### Matching a target formation energy within crystals of space group P-3c1

We screened 16 crystals of space group P-3c1 for a formation energy of 0.42 eV/atom, within 0.10 eV/atom, by calculating one candidate at a time with PBE in VASP. The table below gives the known mean atomic mass of each candidate.

```
candidate   mean atomic mass (u)
CaGa2Si2O8                 27.98
MgSc2Si2O8                 22.95
Cr5In3Ge                   75.23
Ni2CuAs                    63.96
CaAl2Si2O8                 21.40
Mg4Sb2O9                   32.32
CaIn2Si2O8                 34.91
Mg4Bi2O9                   43.94
Mn2Cu7P3                   53.97
ZnCr5As3                   61.13
Mg4V2O9                    22.87
CaSc2Si2O8                 24.17
BaSc2Si2O8                 31.65
Sc2CdSi2O8                 29.73
LiNi2P                     38.82
Co2Cu7P3                   54.63
```

The selection relied on a trend observed earlier for crystals of space group P-3c1: where the mean atomic mass was higher, the formation energy was mostly higher as well.

For CaGa2Si2O8, calculated first, the formation energy came out as −2.53 eV/atom. As the result was too low, ZnCr5As3 followed, with a higher mean atomic mass of 61.13 u. It gave 0.08 eV/atom. A linear estimate based on the last two results gave a mean atomic mass of about 65.45 u. The candidate Ni2CuAs, with 63.96 u, was closest and resulted in −0.08 eV/atom. The result for Ni2CuAs moved away from the target, contrary to the rule of thumb, so the mean atomic mass did not determine the outcome alone. The search continued. As the result was too low, Cr5In3Ge followed, with a higher mean atomic mass of 75.23 u. It gave 0.41 eV/atom. This value fell within the tolerance, so the crystal was accepted and the search was concluded.